So here's the problem: of 14 crystals of two elements, which one has a density of 5.44 g/cm³, to within 0.10 g/cm³? We'll compute the density one candidate at a time, with PBE+D3(BJ) in the unnamed plane-wave code. For each candidate the mean atomic mass is already available, as listed below.

```
candidate,structure,mean atomic mass (u)
WSe3,P6/mmm,105.19
InBi,P4/nmm,161.90
GaS,zinc blende,50.89
SiTe2,CdI2 type,94.43
SnCl4,C2/c,52.10
VS2,R-3m,38.35
MgSe2,I4/mmm,60.75
SnO,Pmn2_1,67.35
BaSe2,I4/mmm,98.42
SbBr3,C2/m,90.37
NiS,P4/nmm,45.38
SnS2,CdI2 type,60.94
Sb2O3,Fdd2,58.30
ZrTe5,Cmcm,121.54
```

Earlier results for crystals of two elements show that those with a higher mean atomic mass mostly have a higher density. That gives us a way to choose the next candidate. So we try SnCl4 first, and the density is 3.14 g/cm³. We're under the target, so the next candidate should have a higher mean atomic mass. WSe3 has 105.19 u, and it comes out at 5.46 g/cm³. That is within the tolerance, so this crystal is the one we were looking for, found after two runs.